**Finding the strain along [1-100] under uniaxial stress that gives TaNbN2 (P-6m2) a chosen density**

We seek the strain along [1-100] under uniaxial stress at which TaNbN2 (P-6m2) has a density of 11.41 g/cm³, to within 0.01 g/cm³, and we use WC in SIESTA to find it. The setting must come from the list 0, +1.2, +2.4 and +3.6 %, as these are the only values at which a run is possible.

At +2.4 %, the starting point, the calculation yields 11.50 g/cm³. The value so far is too high. Since stretching a crystal usually lowers its density, the next run moves to +3.6 %, which gives 11.42 g/cm³. With this value inside the tolerance, the search stops. It takes two runs in all.